The mean nearest-neighbour distance of crystals of space group C2/m that contain silicon: locating a chosen value

One at a time, 13 crystals of space group C2/m that contain silicon are calculated with PBEsol in VASP until one shows a mean nearest-neighbour distance of 2.78 Å, within 0.04 Å. The following table gives the known mean atomic mass of each candidate.

<table>
<tr><th>candidate</th><th>mean atomic mass (u)</th></tr>
<tr><td>TaReSi2Pb2</td><td>139.6</td></tr>
<tr><td>Al6Si</td><td>27.1</td></tr>
<tr><td>NbW3Si8</td><td>72.4</td></tr>
<tr><td>Co2NiIrSi8</td><td>49.5</td></tr>
<tr><td>VW2Si6</td><td>65.2</td></tr>
<tr><td>LuScSi2O7</td><td>35.3</td></tr>
<tr><td>Pt6Si3Ge</td><td>132.7</td></tr>
<tr><td>Si3CO8</td><td>18.7</td></tr>
<tr><td>Co2NiPdSi8</td><td>42.3</td></tr>
<tr><td>Si2GeSnO8</td><td>31.3</td></tr>
<tr><td>SiSnPb</td><td>118.0</td></tr>
<tr><td>Ni7RuSi4</td><td>52.0</td></tr>
<tr><td>Zn2Si2GeO8</td><td>29.8</td></tr>
</table>

Earlier results for crystals of space group C2/m that contain silicon show that those with a higher mean atomic mass mostly have a larger mean nearest-neighbour distance, which guides the choice among these candidates.

The search starts with SiSnPb, which gives 2.59 Å. Too low a result calls for a higher mean atomic mass, and TaReSi2Pb2, with 139.6 u, gives 2.79 Å. Since this is within the tolerance of the target value, this crystal is the one that was looked for, found after two runs.